At which biaxial strain in the (0001) plane does the mean nearest-neighbour distance of Cd3TeSe2 (P3m1) come to 2.694 Å, within 0.001 Å? We settle this by calculations with MACE-MPA-0+D3(BJ) in MACE. Calculations are available only at the following settings: 0, +1, +2 and +3 %.

A first calculation at 0 % yields 2.688 Å. The value so far is too low. Since stretching a crystal usually moves its atoms apart, the next setting to try is +1 %, which gives 2.694 Å. This is within the tolerance, so +1 %, with 2.694 Å, answers the question after two runs.